### Matching a target formation energy among crystals that contain lithium

The aim is to find, among 15 crystals that contain lithium, one whose formation energy is −1.0616 eV/atom within 0.1000 eV/atom. Candidates are done one at a time, with SevenNet-0+D3(BJ) in SevenNet. Earlier calculations give the mean nearest-neighbour distance for each candidate. They are listed below.

| candidate | structure | mean nearest-neighbour distance (Å) |
|---|---|---|
| LiInO2 | P4/nmm | 2.00 |
| Li4GeO4 | Cmcm | 1.85 |
| LiAsO2 | P3m1 | 1.91 |
| Li4GeS3O | Cmc2_1 | 2.04 |
| LiLuF4 | I4_1/a | 1.95 |
| LiLa4AuO8 | Cmmm | 2.10 |
| Na5Li3F8 | I4/mmm | 2.18 |
| SrLi3GaTe4 | P-43m | 2.76 |
| LiScO2 | I4_1/amd | 2.11 |
| RbLiS | P4/nmm | 2.77 |
| Li6PIO5 | F-43m | 1.88 |
| LiAgAu2I8 | P-1 | 2.73 |
| KLiTaNbO6 | R3 | 2.01 |
| Li2SiGeO5 | Cc | 1.72 |
| KNa4LiSb2 | R-3m | 3.03 |

Earlier results for crystals that contain lithium show that a larger mean nearest-neighbour distance mostly goes with a higher formation energy. This guides the choice among the candidates.

The search starts with LiLa4AuO8, whose formation energy is −2.7214 eV/atom. The result is below the target, so a crystal with a larger mean nearest-neighbour distance comes next. This is RbLiS, with 2.77 Å. Its result is −1.3289 eV/atom. The linear estimate from the last two results is a mean nearest-neighbour distance of about 2.90 Å. Among the remaining candidates, KNa4LiSb2 is nearest, with 3.03 Å. The result is −0.4339 eV/atom. After three runs, the search stops here. The wanted crystal should have a mean nearest-neighbour distance from 2.77 Å to 3.03 Å. This follows from the results so far and the search rule. No remaining candidate lies in that window. The closest result was for RbLiS, with −1.3289 eV/atom.